Which of 10 crystals of space group Cm that contain arsenic has a bulk modulus of 54 GPa, within 3 GPa? This is answered by calculating the bulk modulus of one candidate at a time, with PET-OMat-S in UPET 0.3.1.

The table below lists the mean nearest-neighbour distance of each candidate, taken from earlier calculations.

```
candidate       mean nearest-neighbour distance (Å)
GaIn2As2N                                    2.2345
Ga3In2As3P2                                  2.4665
Ga4In2AsN5                                   2.0490
Al3GaIn2Sb2As4                               2.5477
AlIn5As3P3                                   2.5578
TaNb3AsP3                                    2.5494
AlGa2InSb3As                                 2.6248
Ga3In4Sb4As3                                 2.6391
AlIn3Bi2As2                                  2.6690
Al2GaAs2P                                    2.4200
```

Among crystals of space group Cm that contain arsenic, earlier results suggest that the bulk modulus mostly falls as the mean nearest-neighbour distance rises. The search uses this to choose the next candidate. The first candidate is Ga3In2As3P2, and its bulk modulus comes out as 59 GPa. The last result is too high, so a crystal with a larger mean nearest-neighbour distance is next: Al3GaIn2Sb2As4, whose mean nearest-neighbour distance is 2.5477 Å. It gives 53 GPa. With this result the search is complete. It took two runs in total.